We look for the biaxial strain in the (0001) plane that brings the minimum direct gap of Te (P3_221) to 0.469 eV, within 0.020 eV, calculating each setting with r2SCAN+D3(BJ) in GPAW. The settings available for the runs are -1.6, -0.8, 0, +0.8 and +1.6 %, and no others.

The search opens with a run at 0 %, which gives 0.307 eV.

Too low so far. To learn which way to move, we add a run at −0.8 %, which gives 0.244 eV.

From the last two runs, a linear estimate points to +2.06 %. Rounding to the nearest available setting, we run at +1.6 % and obtain 0.478 eV.

That is within the tolerance, and the search ends after three runs.